Selecting from crystals of space group R3m by effective hole mass

This workflow searches 8 crystals of space group R3m for one whose effective hole mass equals 1.9 mₑ to within 0.1 mₑ, calculating candidates one after another with LAK in VASP. Before these calculations, the crystal structures had been relaxed with a different method, PBEsol. The following table gives the minimum direct gap of the candidates, taken from calculations made earlier.

| candidate | minimum direct gap (eV) |
|---|---|
| Rb2TeBr3Cl3 | 2.7 |
| B2PN | 1.8 |
| Sc2AlIn2N5 | 2.3 |
| BaCaBr2F2 | 5.3 |
| MgZn4Se5 | 2.5 |
| Ga5SbAs2P2 | 0.3 |
| Y2Ni2BiSb | 1.3 |
| Zn4CdSe5 | 1.9 |

The choice is guided by earlier results for crystals of space group R3m, where the effective hole mass is mostly larger when the minimum direct gap is larger. For Ga5SbAs2P2, the first crystal calculated, the effective hole mass is 0.2 mₑ. Since the result lies below the target, a crystal with a larger minimum direct gap is taken next: Rb2TeBr3Cl3, at 2.7 eV, which gives 1.6 mₑ. This is too low, so the next candidate should have a larger minimum direct gap. The choice is BaCaBr2F2, whose minimum direct gap is 5.3 eV, and it gives 1.9 mₑ. With this value the crystal meets the requirement, and no further candidates need to be calculated.